The task is to find the strain along [010] under uniaxial stress that brings the uniaxial stress of TiGe2 (Fddd) to −2.3 GPa, within 0.5 GPa, using PET-MAD-S 1.6 in UPET 0.3.1. Our options for the calculation are -3, -1.5, +1.5 and +3 %. Any answer has to be one of these.

At −3 %, the first calculation comes out at −5.4 GPa. With the value too low, and given that more stretching needs more tensile stress, the next setting to try is −1.5 %. It gives −2.5 GPa. Close enough to −2.3 GPa, and the search ends after two runs.